**Tuning Sr2MgWO6 (I4/m) to a set minimum direct gap through the biaxial strain in the (001) plane**

For Sr2MgWO6 (I4/m), the biaxial strain in the (001) plane is changed until the minimum direct gap comes to 3.094 eV, within 0.020 eV. Method: PBE. Program: VASP. Runs are available only at -3.6, -2.4, -1.2 and 0 %.

First run: 0 %, giving 3.001 eV. Since the first value was too low and came from an end setting, the search can only move one way. It moves to -2.4 %, which gives 3.144 eV.

A linear estimate from the last two runs puts the target at about -1.6 %. The next run is at -1.2 %, the nearest setting. Result: 3.060 eV. No available setting hits 3.094 eV. Between -2.4 % and -1.2 % the result crosses the target, but both ends fall outside the tolerance. Nearest: -1.2 %, 3.060 eV. Straight-line estimate: about -1.7 %.